## Crystals that contain germanium: locating a target minimum direct gap

Given 11 crystals that contain germanium, we look for one whose minimum direct gap equals 1.63 eV within 0.05 eV, calculating candidates one by one with PBEsol in GPAW 26.7.0. The geometries used here come from an earlier relaxation with rev-vdW-DF2. Known values of the mean atomic mass for the candidates are as follows.

```
candidate         mean atomic mass (u)
GeBiSbTe4 (Cm)                  130.54
GeBiSbS4 (Cm)                    75.94
MgGeSn2O4 (Cm)                   49.79
GeBi4Te7 (P-3m1)                150.15
Ge4Se3S (Pmm2)                   69.94
GeSn3O4 (Cm)                     61.59
Ge3PbSe3S (Pm)                   86.76
ScGe2SbS5 (P3m1)                 52.48
Ge2SeS (P2_1/m)                  64.07
GeBiSbTe4 (R3m)                 130.54
GeBiSbSe4 (Cm)                  102.75
```

In earlier results for crystals that contain germanium, crystals with a higher mean atomic mass mostly have a smaller minimum direct gap. This rule, which applies to crystals that contain germanium, directs the search.

We begin with Ge3PbSe3S and obtain 0.77 eV.

The result falls short of the target. We therefore choose MgGeSn2O4, whose mean atomic mass is lower (49.79 u), and obtain 1.98 eV.

The line through the two most recent results reaches the target near a mean atomic mass of 60.48 u. We take GeSn3O4 (61.59 u) and obtain 1.61 eV.

The condition is satisfied, and the search is complete after three runs.